Screening films that contain vanadium for a target density of states near the Fermi level

The aim here is to find which of 14 films that contain vanadium has a density of states near the Fermi level of 1.08 states/eV per atom within 0.03 states/eV per atom, calculating the density of states near the Fermi level with PBEsol in VASP 6.6.1 for one candidate at a time. For each candidate, the mean nearest-neighbour distance is already known from previous calculations and is shown below.

| candidate | crystal structure | film | mean nearest-neighbour distance (Å) |
|---|---|---|---|
| VW2(001) | Fmmm | 13.0 Å | 2.59 |
| VSiC2(11-20) | R3m | 4.6 Å | 1.84 |
| V3Co2RuSi3(100) | Imm2 | 7.7 Å | 2.27 |
| VIr(110) | – | 8 Å, Ir at the surface | 2.59 |
| TaVC(11-20) | P3m1 | 4.5 Å | 2.01 |
| VNiPt(100) | Imm2 | 6.6 Å | 2.46 |
| Nb3V(100) | Pmma | 9.6 Å | 2.62 |
| VMo3(010) | Cmmm | 8.8 Å | 2.60 |
| ZrVN2(10-10) | R-3m | 4.5 Å | 1.97 |
| NbVS4(100) | Cmmm | 12.3 Å | 2.32 |
| TiVCN(110) | P4/mmm | 8.3 Å | 2.00 |
| TaVC2(110) | P4/mmm | 6.5 Å | 2.08 |
| Sr2VO4(001) | I4/mmm | 12.6 Å | 2.10 |
| VWSi4(010) | Cmmm | 15.6 Å | 2.53 |

Among films that contain vanadium, a larger mean nearest-neighbour distance has mostly gone along with a higher density of states near the Fermi level in earlier results, which served as a guide in this search.

VW2(001) is taken first, and its density of states near the Fermi level comes to 0.70 states/eV per atom. As the result falls short of the target, Nb3V(100), with a larger mean nearest-neighbour distance of 2.62 Å, is calculated next and gives 1.10 states/eV per atom. After two runs, Nb3V(100) is found to meet the target of 1.08 states/eV per atom, with 1.10 states/eV per atom.